## Crystals of space group I4/mmm and the search for a wanted density

The task is to find, among 14 crystals of space group I4/mmm, a crystal with a density of 8.76 g/cm³ within 0.30 g/cm³. We use r2SCAN in the unnamed plane-wave code and treat the candidates one by one. Before any calculation, we have the mean atomic mass of every candidate, as follows.

```
candidate,mean atomic mass (u)
InCuAg2,98.53
YAl4N5,26.69
K2La2Si3O10,35.31
YOs2Si2,105.11
Cr2Tl,102.79
NbSi2,49.69
Nb2O5,37.97
Sc3BN4,25.21
SrCa5Nb2O8,37.61
TiPd7,99.10
Nb7Ru,93.93
LuNi2B2C,54.33
Ni4Sn2BiSb,100.37
CrRe2MoO12,44.52
```

For crystals of space group I4/mmm, previous results indicate that mean atomic mass and density mostly rise together, so that a higher mean atomic mass points to a higher density. This serves as a guide in the search. The first candidate is Ni4Sn2BiSb, and its density comes out as 9.12 g/cm³. Since the result exceeds the target, the next candidate has a lower mean atomic mass. We take InCuAg2 (98.53 u) and find 9.69 g/cm³. The result for InCuAg2 moves away from the target, against the rule of thumb, so the mean atomic mass is not all that counts. We continue the search. Since the result exceeds the target, the next candidate has a lower mean atomic mass. We take Nb7Ru (93.93 u) and find 9.00 g/cm³. Here the result agrees with the target of 8.76 g/cm³, which identifies this crystal as the one sought.